The task is to find the strain along [0001] under uniaxial stress at which the mean nearest-neighbour distance of Cd (hcp) reaches 2.9331 Å, within 0.0004 Å. This is determined by calculations with PBEsol in the unnamed code. Calculations are available only at the following settings: -0.8, 0, +0.8 and +1.6 %.

The first run, at 0 %, gives 2.9370 Å. This is above the target. Since one run does not show which direction to take, a second run is made at +1.6 %. It gives 2.9331 Å. The deviation from the target is within the tolerance, which ends the search.